Question: which of 12 crystals that contain barium reaches a formation energy of −3.2255 eV/atom, within 0.0800 eV/atom? Candidates are taken one by one and calculated with PBEsol in the unnamed code.

The volume per atom of each candidate is known from earlier calculations:

| candidate | structure | volume per atom (Å³) |
|---|---|---|
| Ba2ZrRuO6 | Fm-3m | 13.47 |
| Ba2TaSbO6 | P4/mmm | 14.89 |
| Ba10Al10InSn | Pmm2 | 31.19 |
| BaAgP | P6_3/mmc | 25.04 |
| BaGa2O4 | P6_322 | 15.74 |
| Ba2TiSnO6 | P4/mmm | 13.26 |
| BaPtSb | P-6m2 | 28.79 |
| BaHfAs2 | R-3m | 25.55 |
| Ba2SrTi3O9 | P4/mmm | 12.27 |
| Ba2HfSe4 | I4/mmm | 30.14 |
| Ba2ScRuO6 | Fm-3m | 13.19 |
| Ba2Mn2As2O | P6_3/mmc | 23.05 |

Earlier results for crystals that contain barium show that those with a larger volume per atom mostly have a higher formation energy. This guides the choice of the next candidate. Candidate 1 is BaGa2O4. The calculation gives −2.2486 eV/atom. That is above the target, so the next candidate has a smaller volume per atom: Ba2SrTi3O9, at 12.27 Å³. It gives −3.2331 eV/atom. So this crystal meets the target −3.2255 eV/atom, and no further candidates need to be checked.